Using vdW-DF-cx in SIESTA 5.4.2, we seek the pressure for which the minimum direct gap of Zr3PbO4F6 (Fm-3m) comes to 3.380 eV, allowing a tolerance of 0.006 eV. The crystal structures used here had been relaxed beforehand with a different method, PBEsol. Only the settings 0, 4, 8, 12 and 16 GPa were available for the calculations, and any answer must be drawn from them.

Starting at 4 GPa, the calculation returns 3.429 eV. The result lies above the target, and with only one run the direction is unknown, so a second run follows at 8 GPa, giving 3.420 eV. The last step went the right way but not far enough, so the next run is at 12 GPa, further on. It gives 3.379 eV. That is close enough to the target of 3.380 eV, and the search is complete after three runs. An interpolation between the runs places an exact value of 3.380 eV at roughly 11.90 GPa.